Goal: a bulk modulus of 174 GPa, within 8 GPa, among 13 crystals that contain carbon. The bulk modulus comes from PET-OMAD-S calculations in UPET 0.3.1, one candidate at a time. The formation energy of each candidate is known from earlier calculations and is listed below.

| candidate | structure | formation energy (eV/atom) |
|---|---|---|
| TaGaC2 | P6_3mc | 0.3198 |
| VSiC2 | P6_3mc | 0.0757 |
| TaV2MoC4 | C2/m | -0.4055 |
| TiNbCN | I-4m2 | -1.2280 |
| V2AlC | R-3m | -0.5331 |
| HfTa2Si3C6 | P3m1 | -0.0059 |
| Ge2C | Fd-3m | 0.8210 |
| Hf4SiC | Imma | -0.3772 |
| Ti2NbCN2 | Imm2 | -1.4668 |
| Hf2TaC3 | P-3m1 | -0.9529 |
| Ti2Nb4C3 | P-3m1 | -0.6059 |
| Ta6CN2 | P312 | -0.9586 |
| LiAlC | P6_3/mmc | 0.0843 |

The choice is guided by earlier results for crystals that contain carbon. In these, crystals with a higher formation energy mostly have a lower bulk modulus.

1. Hf2TaC3 is calculated first and gives 255 GPa.
2. Above target. The next choice is Hf4SiC, with a higher formation energy of -0.3772 eV/atom, giving 99 GPa.
3. A straight line through the last two results puts the target at a formation energy of about -0.6540 eV/atom. Of those left, Ti2Nb4C3 comes nearest (-0.6059 eV/atom). It gives 170 GPa.

Ti2Nb4C3 gives 170 GPa and so meets the target of 174 GPa. The search used three runs.